Determination of the strain along [010] under uniaxial stress at which TiNb5AlRu7 (Amm2) attains a prescribed density

Calculations with PET-OMAD-S, performed with UPET, are used to establish at which strain along [010] under uniaxial stress the density of TiNb5AlRu7 (Amm2) comes to 9.84 g/cm³ within 0.01 g/cm³. The settings open to calculation are restricted to 0, +1, +2 and +3 %.

At 0 %, the first run yields 9.87 g/cm³. Because the current result is too high and stretching a crystal usually lowers its density, the search proceeds to +2 %. The value found there is 9.81 g/cm³. A straight line drawn through the last two points meets the target at about +1.0 %. The next run is carried out at the nearest available setting, +1 %, with the result 9.84 g/cm³. This value lies within the tolerance of the target, so the search is concluded after three runs.